The question here is which share of Au replaced by Co gives ThAu2 (P6/mmm) a volume per atom of 17.543 Å³, within 0.300 Å³. It is answered by a series of r2SCAN calculations in the unnamed code. Calculations are available only at the settings 0, 25, 50, 75 and 100 %.

A first calculation at 25 % gives a value of 22.176 Å³. Since the result is too high and its dependence on the setting is not yet known, a second calculation is made at 0 %, giving 22.731 Å³. The last step went in the wrong direction, so the next run is made on the other side, at 50 %. It gives 21.298 Å³. Since the previous step was in the right direction but too short, the search goes further, to 100 %, where the result is 17.580 Å³. That result is within the tolerance, and the search is complete after four runs.